Calculations with PBE in GPAW are used to find out which pressure brings the lattice parameter a of MgZnIN (R3m) to 3.522 Å, to within 0.007 Å. It should be kept in mind that runs are possible only at 0, 4, 8, 12 and 16 GPa.

A first run is made at 12 GPa, and it gives 3.400 Å. The current result is too low. From physics it is known that pressure usually shortens the lattice parameters. Following this, the next run used 8 GPa and gave 3.433 Å. The last two results suggest, using a straight line, that the target lies at about -2.8 GPa. The run at 0 GPa, the nearest available setting, gives 3.521 Å. With this value inside the tolerance, the search is finished.